Among 8 crystals of space group Immm that contain oxygen, we look for one with a density of states near the Fermi level of 0.7 states/eV per atom, to within 0.1 states/eV per atom. Each candidate is calculated in turn, with PBE in SIESTA.

Each candidate's mean atomic mass is known in advance, and the table lists it.

| candidate | mean atomic mass (u) |
|---|---|
| Sr2PbO3 | 71.74 |
| Sr2CuO3 | 47.80 |
| Zr2NbO6 | 41.26 |
| Sr2MnO3 | 46.36 |
| Ca2Ni3O5 | 33.62 |
| Ba2CuO3 | 64.37 |
| Li2CuO2 | 21.88 |
| Ca2Cu3O5 | 35.08 |

Among crystals of space group Immm that contain oxygen, a higher mean atomic mass mostly goes with a lower density of states near the Fermi level, according to earlier results. That helps us pick the next candidate. First up is Sr2CuO3, with a density of states near the Fermi level of 0.1 states/eV per atom. Below the target, so we choose Li2CuO2, whose mean atomic mass of 21.88 u is lower, and obtain 0.6 states/eV per atom. This is the crystal we were looking for, found after two runs.